# Reaching a set band gap in TaNbB2O8 (I-4m2) by changing the strain along [110] under uniaxial stress

Target: a band gap of 3.082 eV for TaNbB2O8 (I-4m2), with a tolerance of 0.006 eV. We vary the strain along [110] under uniaxial stress and calculate each case with PBEsol in Quantum ESPRESSO 7.5. The atoms sit where a prior LDA relaxation put them. Any run has to use one of -1, 0, +1 and +2 %. Settings in between are not available.

Starting from 0 %, we obtain 3.120 eV. Too high, and with a single point the direction is unclear. A second run at -1 % gives 3.148 eV. A straight line through the last two runs reaches the target at about +1.4 %. The nearest available setting is +1 %, and it gives 3.079 eV. +1 % gives 3.079 eV, which is within range of 3.082 eV. We are done after three runs.